To find which of 9 crystals that contain sulfur has a formation energy of −0.4614 eV/atom within 0.0200 eV/atom, I calculated the candidates one by one with PBEsol in VASP 6.6.1.

For all candidates, the mean atomic mass is known beforehand. The values are listed below.

```
candidate         structure  mean atomic mass (u)
ScInAg2S4            P222_1                 62.97
KIrS2                 P-3m1                 73.86
Rb2S           antifluorite                 67.67
ZrTiS2                 P4mm                 50.80
NbV3S8                 C2/m                 41.85
K6HS2Cl                  C2                 33.52
CdS                    P3m1                 72.23
Mg3Cd4HgSe4S4          P3m1                 72.95
Au6AsPS6                 R3                105.72
```

To choose among the candidates, I relied on earlier results for crystals that contain sulfur: in these, the formation energy is mostly higher where the mean atomic mass is higher.

For the first candidate, ScInAg2S4, the calculation gives −0.7639 eV/atom. Since the result falls short of the target, the next candidate has a higher mean atomic mass. I took KIrS2 (73.86 u) and obtained −0.7547 eV/atom. The value is below the target. Moving to a higher mean atomic mass, I calculated Au6AsPS6, whose mean atomic mass is 105.72 u, and found −0.0549 eV/atom. The closest value I obtained was −0.7547 eV/atom, for KIrS2. Taken together with the rule used to guide the search, the results so far place the mean atomic mass of the wanted crystal between 73.86 u and 105.72 u. Because none of the remaining untried candidates lies in that window, the search ends here without a match.